**Tuning the pressure to reach a chosen volume per atom for Zn2Cd3HgTe6 (P3m1)**

The exercise asked at which pressure the volume per atom of Zn2Cd3HgTe6 (P3m1) reached 28.909 Å³, within 0.100 Å³. Calculations with Stillinger-Weber in LAMMPS were used to answer it. Calculations were limited to the settings 0, 1.5, 3, 4.5 and 6 GPa.

A first run was made at 0 GPa. It gave 31.897 Å³. At this stage the value was too high. It is known that pressure lowers the volume per atom. The search therefore continued with 3 GPa, and the result was 30.119 Å³. According to a straight line through the two latest points, the target lay near 5.0 GPa. A run at 4.5 GPa, as close to this as possible, gave 29.365 Å³. From the last two runs, a linear estimate put the target at about 5.4 GPa. The nearest setting we could use was 6 GPa. It gave 28.655 Å³. The search stopped at the neighbouring settings 4.5 GPa and 6 GPa. Their results enclosed the target of 28.909 Å³, yet neither came within the tolerance. Of the two, 6 GPa came closer, giving 28.655 Å³. Interpolating in a straight line gave an estimate of about 5.5 GPa.